Crystals that contain vanadium: screening by formation energy

Calculations with PBE in VASP are used to identify, among 14 crystals that contain vanadium, a crystal with a formation energy of −2.6948 eV/atom, within 0.1000 eV/atom. Candidates are taken one at a time. Values of mean nearest-neighbour distance from earlier calculations are available for all candidates and are given below.

| candidate | structure | mean nearest-neighbour distance (Å) |
|---|---|---|
| VPbSeO2 | P4/mmm | 2.26 |
| HfTi2VO8 | Pm | 1.85 |
| HfV2O6 | C222 | 1.80 |
| TaVN2 | P4/mmm | 2.14 |
| Ti5V2C2N5 | R3m | 2.10 |
| VFeO4 | I-4m2 | 1.89 |
| MgV2C2 | P4mm | 2.03 |
| VSi2B | R3m | 2.23 |
| V6SnSb | Pm-3 | 2.51 |
| TaVTe8 | P422 | 2.84 |
| TaVN2 | Pmm2 | 2.15 |
| Na2V3MnO8 | R3 | 1.98 |
| YHf2V | Pmm2 | 3.03 |
| VMoC2 | Pmma | 2.15 |

The choice was guided by a trend found in earlier results for crystals that contain vanadium: where the mean nearest-neighbour distance is larger, the formation energy is mostly higher as well. Na2V3MnO8 is calculated first and gives −2.0899 eV/atom. This result is too high, so a crystal with a smaller mean nearest-neighbour distance is taken next: HfV2O6, with 1.80 Å. It gives −2.6494 eV/atom. This crystal is therefore the one sought.